A search was undertaken among 16 crystals that contain aluminium for a minimum direct gap of 2.2 eV, within 0.2 eV. Candidates are treated individually, with LDA in CP2K 2026.2. Earlier calculations provide the volume per atom for every candidate, as set out in the following table.

```
candidate,structure,volume per atom (Å³)
Sc2AlGaO6,R3,9.925
Al2B4P3N3,Amm2,13.277
Al4Sb3As,R3m,26.840
MgAl2O4,spinel,9.276
Al3InAs4,R3m,23.578
Sc2AlGaN4,R3m,9.792
AlBSbP,P3m1,18.857
Al2InP3,I-4m2,21.505
AlIn2AsP2,P3m1,24.029
Al3InN4,Pmm2,11.276
AlB3N4,Amm2,6.833
AlIn4AsP4,Imm2,24.328
Al8As3P5,Pm,20.842
AlBiTeSe2,R3m,25.785
AlGaIn2As2P2,Pmm2,23.488
Sc2AlGaS6,R3,18.681
```

For crystals that contain aluminium, a larger volume per atom has mostly been accompanied by a smaller minimum direct gap in earlier results. This relation is used to direct the search. The first candidate is AlBiTeSe2, whose minimum direct gap comes out as 0.6 eV. The last result is too low, so a crystal with a smaller volume per atom was taken next: Sc2AlGaS6, with a volume per atom of 18.681 Å³. It gave 1.8 eV. Because the result is too low, a candidate with a smaller volume per atom followed, namely Al2B4P3N3 with 13.277 Å³. The calculated value is 1.2 eV. The result for Al2B4P3N3 did not follow the rule of thumb and moved away from the target. The volume per atom is therefore not the sole determinant, and the search continues. Since the value falls short of the target, the next candidate was chosen with a smaller volume per atom. This is MgAl2O4, at 9.276 Å³, and the result was 5.3 eV. The last two results, taken on a straight line, point to a volume per atom of approximately 12.301 Å³. This is best matched among the remaining crystals by Al3InN4, with 11.276 Å³. The result was 2.3 eV. This crystal is therefore the one sought, and the search is concluded after five runs.